An elastic constant C13 of 17.71 GPa, within 3.00 GPa, is the target. The 9 candidates are crystals of space group I4/mmm, and each is calculated individually with PET-OMAD-S in UPET.

The table below lists the volume per atom for each candidate. The values come from earlier calculations.

| candidate | volume per atom (Å³) |
|---|---|
| Ca2HgH6 | 10.82 |
| BaHg2As2 | 25.64 |
| Sc2AlN3 | 10.33 |
| Sc2InN3 | 11.64 |
| TaSi2 | 14.41 |
| Hf2Hg | 21.00 |
| HfTi2CN2 | 10.35 |
| Rb2Mg5Sn3 | 29.56 |
| Sc2GaN3 | 10.66 |

Among crystals of space group I4/mmm, a larger volume per atom mostly goes with a lower elastic constant C13, as earlier results show. The search uses this to choose the next candidate.

The first candidate is Sc2AlN3. Its elastic constant C13 comes out as 121.22 GPa.

Since the result is too high, BaHg2As2 is chosen next for its larger volume per atom of 25.64 Å³. It yields 44.24 GPa.

The result is above the target. The next candidate, Rb2Mg5Sn3, has a larger volume per atom of 29.56 Å³ and gives 17.37 GPa.

The target was 17.71 GPa, and this result lies within the tolerance. This crystal is therefore the one that was sought.